The aim here is to find the thickness of a hydrogen-capped film with (110) faces at which the minimum direct gap of SiC (zinc blende) reaches 1.48 eV, to within 0.04 eV. This was done with calculations using AM05 in SIESTA. Prior to the calculations reported here, each structure was relaxed with PBEsol. It should be said that runs could only be carried out at 6.2, 10.8, 15.4 and 20 Å, and no intermediate settings were considered.

At 15.4 Å, the first calculation gives 1.57 eV. The result is too high, and a second point is needed to know which way to go. At 6.2 Å the value is 2.38 eV. The value moved away from the target, so 20 Å, on the opposite side, was tried next and gives 1.46 eV. Since this is within the tolerance, the search stopped at this point, having taken three runs.